The goal is a pressure of 4.2 GPa, within 0.3 GPa, for BeTe (zinc blende). The setting to adjust is the volume per atom, and each run uses B3LYP in the unnamed plane-wave code. Keep in mind that calculations are possible at 19.979, 21.254, 21.679, 22.104 and 22.529 Å³ only.

The search begins at 22.104 Å³, which gives 3.3 GPa.

So far the result is too low, and it is known that a smaller volume means a higher pressure. The search therefore continues with 21.254 Å³ and obtains 6.2 GPa.

Next, a linear estimate from the last two runs gives about 21.84 Å³, so the run is made at 21.679 Å³. It gives 4.7 GPa.

Since 4.2 GPa lies between the results for the adjacent settings 21.679 Å³ and 22.104 Å³, and neither is within the tolerance, no available setting fits. The best we can report is 21.679 Å³, giving 4.7 GPa. Linear interpolation between the two suggests about 21.83 Å³.